### Finding the share of S replaced by Se that gives Bi3SbTe3S3 (Cm) a chosen lattice parameter c

The question is which share of S replaced by Se brings the lattice parameter c of Bi3SbTe3S3 (Cm) to 7.24 Å, within 0.01 Å. Calculations with PBE+D3(BJ) in VASP answer it. The set of possible settings is limited to 0, 33.3, 66.7 and 100 %.

Run one is at 66.7 %. It gives 7.30 Å.

Too high. A probe at 33.3 % is needed to find the direction. It yields 7.24 Å. This matches the target within the tolerance. The search ends here.